The aim is to find the pressure at which RbInS2 (I-42d) has a density of 4.331 g/cm³ (within 0.030 g/cm³), using LDA calculations carried out with SIESTA. Runs are restricted to 0, 1.5, 3 and 4.5 GPa.

The search begins at 0 GPa, where the result is 3.912 g/cm³. It is known that pressure raises the density. With the current value too low, 3 GPa is chosen next and yields 4.310 g/cm³. This lies within the tolerance, so the search ends here.